Finding the share of C replaced by N that gives HfC (rock salt) a wanted lattice parameter a

For HfC (rock salt), we look for the share of C replaced by N that brings the lattice parameter a to 4.65 Å, within 0.01 Å. Each setting is calculated with PBE, using Quantum ESPRESSO. The calculations are limited to 0, 25, 50, 75 and 100 %, and no other settings are possible.

A first calculation at 75 % gives 4.57 Å. The result lies below the target. To find the direction, a second point is calculated at 50 %. It gives 4.60 Å.

The linear estimate from the last two runs is about 8 %. The nearest setting that can be used is 0 %. It gives 4.65 Å. The result falls within the tolerance. No further runs are needed.

The runs made so far are gathered in the following table, in order.

| share replaced (%) | a (Å) |
|---|---|
| 75 | 4.57 |
| 50 | 4.60 |
| 0 | 4.65 |